In2Ag2Te3Se (C2): finding the biaxial strain in the (001) plane that gives the wanted strain normal to the plane

The question here is which biaxial strain in the (001) plane brings the strain normal to the plane of In2Ag2Te3Se (C2) to 2.82 %, within 0.30 %. I ran PBEsol in VASP 6.6.1 to find it. The available runs cover -2.4, -1.2, +1.2 and +2.4 % and nothing in between.

Starting at -1.2 %, I obtain 1.47 %. At this point the value was too low, and it is known that a crystal that is stretched in a plane usually gets thinner across it. Following that, I tried -2.4 %, which gave 2.95 %. This lies close enough to the target of 2.82 %, and I stopped after two runs.